## Finding the pressure at which FeC5O5 (C2/c) reaches a set minimum direct gap

Search over pressure for FeC5O5 (C2/c). Target minimum direct gap: 4.350 eV within 0.006 eV. Each run is a TASK calculation in VASP. The input structures had been relaxed with HSE06+D3 first. The choice is limited to 0, 1, 2 and 3 GPa. Runs at other settings are not possible.

At 0 GPa, the first calculation gives 4.474 eV. Run one was at an extreme setting. The value was above the target. Only one direction is left to search. 2 GPa was tried next. Result: 4.381 eV. By a straight line through the last two results, the target lies near 2.7 GPa. 3 GPa is the closest setting available. It yields 4.348 eV. Done. 3 GPa, with 4.348 eV. Total: three runs.